At which biaxial strain in the (0001) plane does the mean nearest-neighbour distance of AlGa5PN5 (P3m1) equal 2.004 Å, within 0.001 Å? PBE calculations in VASP 6.6.1 are used to answer this. Runs are available at 0, +1.5, +3 and +4.5 % and at no intermediate or further settings.

Starting at +1.5 %, the calculated value is 2.008 Å. Because stretching a crystal usually moves its atoms apart, a value that is too high indicates which side to search. The next setting was 0 %, and the result was 2.002 Å. The target of 2.004 Å lies between the results for 0 % and +1.5 %, which are neighbouring settings, but neither result is within the tolerance. The closest is 0 %, with 2.002 Å. A straight line between the two results reaches the target at about +0.5 %.